Using SevenNet-l3i5 in SevenNet 0.13.0, I look for the biaxial strain in the (001) plane at which the in-plane stress of ScBN2 (C2/m) equals −5.97 GPa, within 1.00 GPa. For this exercise, runs are possible at -2.4, -1.2, +1.2 and +2.4 % only.

I begin with −2.4 %, which yields −10.92 GPa. The current result is too low. I use the fact that more stretching needs more tensile stress to choose the side, and run +1.2 %. The result is 4.98 GPa. The linear estimate from the last two runs is about −1.3 %. I use −1.2 %, the nearest available setting, which gives −5.60 GPa. Close enough: the search finishes here, after three runs in total.